### Finding the biaxial strain in the (001) plane at which LiBO2 (P2_1/c) reaches a given band gap

The band gap of LiBO2 (P2_1/c) depends on the biaxial strain in the (001) plane. We seek the setting that gives 6.22 eV, within 0.01 eV, using calculations with r2SCAN in VASP. Calculations are available only at the following settings: -1.5, -1, -0.5 and 0 %.

A first calculation at -0.5 % gives a value of 6.27 eV. This is too high. With a single run the direction is not yet known, so a second run is made at -1 %. It gives 6.22 eV. This agrees with the target within the tolerance, and the search concludes.